For 8 crystals that contain carbon, the elastic constant C44 is not yet known. The crystal that reaches 113 GPa, within 4 GPa, is located by calculating the candidates successively with r2SCAN in the unnamed plane-wave code.

Previous calculations have established the formation energy of all candidates. The values are collected in the table that follows.

| candidate | structure | formation energy (eV/atom) |
|---|---|---|
| NbSiC2 | P6_3mc | 0.033 |
| ZrHf2CN2 | P3m1 | -1.686 |
| Ta2Mo2CN | I-4m2 | -0.493 |
| TiNbMoC2 | R3m | -0.638 |
| HfTi2CN2 | P-3m1 | -1.655 |
| Fe6Ge2C | P-62m | 0.076 |
| NbAlC2 | P3m1 | -0.135 |
| Nb4Si2CN | P-3m1 | -0.703 |

Within crystals that contain carbon, earlier calculations show that a lower elastic constant C44 mostly accompanies a higher formation energy. Candidates are chosen with this in mind.

The search begins with HfTi2CN2. Its elastic constant C44 is calculated to be 194 GPa. Being too high, this result points to a crystal with a higher formation energy. The choice falls on Ta2Mo2CN (-0.493 eV/atom), which yields 135 GPa. A straight line through the last two results places the target at a formation energy of about -0.060 eV/atom. Of the remaining candidates, NbAlC2 comes nearest (-0.135 eV/atom), and it gives 112 GPa. This value agrees with the target of 113 GPa within the tolerance, so this crystal is the one sought.